Calculations with r2SCAN in VASP determine at which strain along [001] under uniaxial stress the mean nearest-neighbour distance of Ta3Si2Ge4 (C222) reaches 2.5857 Å, to within 0.0030 Å. Only the settings -2, -1, 0, +1 and +2 % can be computed.

Run one, at 0 %: 2.6019 Å.

It is known that stretching a crystal usually moves its atoms apart. The value so far is too high, so the search continues with −2 %, which yields 2.5680 Å.

Drawing a straight line through the last two points puts the target near −1.0 %. At −1 %, the nearest available setting, the value is 2.5849 Å.

That result meets the target of 2.5857 Å within the tolerance. The search stops after three runs.